### Finding the biaxial strain in the (0001) plane for a target minimum direct gap in Si7SnC8 (P3m1)

At which biaxial strain in the (0001) plane does the minimum direct gap of Si7SnC8 (P3m1) come to 2.282 eV? The answer is found by calculations with r2SCAN in the unnamed plane-wave code. A deviation of up to 0.040 eV is accepted. Only the settings -2.4, -1.2, 0, +1.2 and +2.4 % are available for runs.

At 0 %, the first run gives 2.874 eV. The value is too high. One run is not enough to know which way to go. A second run at +1.2 % provides this. It gives 2.968 eV. The direction was wrong. A run at −2.4 %, on the opposite side, follows. The result is 2.265 eV. The result matches the target of 2.282 eV within the tolerance. No further runs are needed.